### Pressure required for a target density in Lu3YNi4Sb4 (P-43m)

This search looks for the pressure that gives Lu3YNi4Sb4 (P-43m) a density of 9.963 g/cm³, with a tolerance of 0.040 g/cm³. All runs use r2SCAN in the unnamed plane-wave code. The available settings are limited to 0, 3, 6, 9 and 12 GPa.

The search starts at 0 GPa, which gives 9.077 g/cm³. It is known that pressure raises the density. The value so far being too low, 6 GPa was chosen next and gave 9.559 g/cm³.

A linear estimate from the last two results puts the target near 11.0 GPa. The closest setting is 12 GPa, which gives 9.973 g/cm³. This lies within the tolerance of the target, so the search ends.

The table below lists all runs described above, in the order in which they were made.

\begin{tabular}{lr}
\hline
pressure (GPa) & density (g/cm³) \\
\hline
0 & 9.077 \\
6 & 9.559 \\
12 & 9.973 \\
\hline
\end{tabular}